**Screening crystals that contain lithium by bulk modulus**

The runs below search 16 crystals that contain lithium for one with a bulk modulus of 70 GPa, within 5 GPa. Candidates are taken in turn, and each is calculated with PET-OMat-S in UPET 0.3.1. The table below shows the volume per atom of every candidate, as known from earlier calculations.

| candidate | volume per atom (Å³) |
|---|---|
| LiNd2AgBi4 (P-4m2) | 27.869 |
| Li6Zn2Ir6GeSn (Fmm2) | 14.044 |
| LiLaVAs2 (Pmmm) | 19.805 |
| LiNbO3 (R-3) | 11.621 |
| Li2Cd2Pd7Pt5 (I-42m) | 15.495 |
| Li5HfP3 (C2/c) | 17.581 |
| LiInCdNi (F-43m) | 16.226 |
| BaCaLi2Bi2 (P-3m1) | 29.872 |
| Li4PCl (R-3m) | 18.372 |
| Li4GaBSb2 (R-3m) | 17.285 |
| Li2AlGa2Sn (Cm) | 19.764 |
| Li3Sb (P4/mmm) | 18.336 |
| LiCdAgSiSe4 (I-4) | 25.462 |
| Li2TaPO6 (R3) | 9.093 |
| LiCrSeS (Cm) | 17.179 |
| Li4Mg3Bi (Im-3m) | 20.444 |

Earlier results for crystals that contain lithium show that those with a larger volume per atom mostly have a lower bulk modulus, and this guided the choice of candidates.

Calculating Li2Cd2Pd7Pt5 first yields a bulk modulus of 148 GPa. That result is too high, so the next candidate is a crystal with a larger volume per atom: LiCdAgSiSe4, whose volume per atom is 25.462 Å³. It gives 39 GPa. A straight line through the last two results puts the target at a volume per atom of about 22.627 Å³. Of the candidates left, Li4Mg3Bi comes closest, with 20.444 Å³, and gives 28 GPa. With Li4Mg3Bi, the result moved the wrong way despite the rule of thumb, so other factors besides the volume per atom play a part. The search is continued. To bring the value up, the search turns to LiInCdNi, which has a smaller volume per atom of 16.226 Å³. Its result is 73 GPa. This crystal is the one that was looked for, and the search stopped here.